A search over crystals of space group I4_1/amd for a target maximum zone-centre phonon frequency without LO shift

The goal is a maximum zone-centre phonon frequency without LO shift of 473.6 cm⁻¹, within 30.0 cm⁻¹. The candidates are 12 crystals of space group I4_1/amd. We compute them one by one using LDA in CP2K. Earlier calculations already give the mean nearest-neighbour distance for each candidate. The table shows them.

| candidate | mean nearest-neighbour distance (Å) |
|---|---|
| Sn | 2.979 |
| ZrO2 | 2.049 |
| ScNO4 | 1.489 |
| YGaN2 | 2.034 |
| GeO2 | 1.850 |
| YPO4 | 1.661 |
| SnO2 | 2.037 |
| YScN2 | 2.251 |
| Bi | 3.209 |
| Ti2N | 2.015 |
| ScSbO4 | 1.917 |
| TiO2 | 1.912 |

Here is a rule of thumb for crystals of space group I4_1/amd. When the mean nearest-neighbour distance is larger, the maximum zone-centre phonon frequency without LO shift is mostly lower. Earlier results support this, and we use it to choose.

We calculate YPO4 first and get 1059.5 cm⁻¹. Above target. We go to YScN2, with its larger mean nearest-neighbour distance of 2.251 Å, and get 493.4 cm⁻¹. This meets 473.6 cm⁻¹ within the tolerance. So the search has found its crystal.